**Which biaxial strain in its plane gives ZrTiSn2S8 (single layer) the electron affinity we want**

So for ZrTiSn2S8 (single layer), we're looking for the biaxial strain in its plane where the electron affinity comes out at 6.018 eV, within 0.008 eV. The runs are HSE06, done in VASP. The geometries here were relaxed with PBE first. These calculations used them as they were. We can't pick any setting we like. We can run at -3, -1.5, 0, +1.5 and +3 %, and only there.

At 0 %, the result is 6.116 eV. That's our starting point.

The value is too high. To see which way it moves, we need a second run. At +3 % it's 6.172 eV.

That step went the wrong way. So we go to the other side, to -1.5 %. That gives 6.065 eV.

The straight line through the last two results reaches the target near -3.5 %. So next is -3 %, the closest we have. That gives 6.018 eV.

That is close enough to 6.018 eV. The search is done after four runs.